## Searching among crystals that contain lead for a chosen volume per atom

Among 10 crystals that contain lead, the aim is one with a volume per atom of 32.0 Å³, give or take 0.7 Å³. The volume per atom is calculated with r2SCAN in VASP for one candidate after another.

Each candidate comes with a known mean atomic mass, shown in the following table.

| candidate | mean atomic mass (u) |
|---|---|
| Si3Ge2Sn3PbC3 (Cm) | 69.1 |
| ZnPbTeS (R3m) | 108.1 |
| RuPbBi2O6 (Pmm2) | 82.2 |
| Ba2FePbO6 (Fm-3m) | 63.4 |
| Mg3PbB (Pm-3m) | 58.2 |
| IrPbAsP (P3m1) | 126.3 |
| HfTi2Pb3Se9 (Cmmm) | 107.1 |
| BaNb2Al2Pb3O12 (I4mm) | 59.5 |
| Si5Sn3Pb6 (R3m) | 124.3 |
| Si3Sn4Pb (Pmm2) | 95.8 |

A useful pattern holds for crystals that contain lead in earlier results: a higher mean atomic mass mostly comes with a larger volume per atom.

1. The search starts with Si3Ge2Sn3PbC3, which gives 19.9 Å³.
2. To bring the value up, a crystal with a higher mean atomic mass is chosen: ZnPbTeS, at 108.1 u. It gives 30.8 Å³.
3. Below the target, then. Next in line is Si5Sn3Pb6, chosen for its higher mean atomic mass of 124.3 u, and it gives 31.8 Å³.

This is the crystal the search was looking for, found after three runs.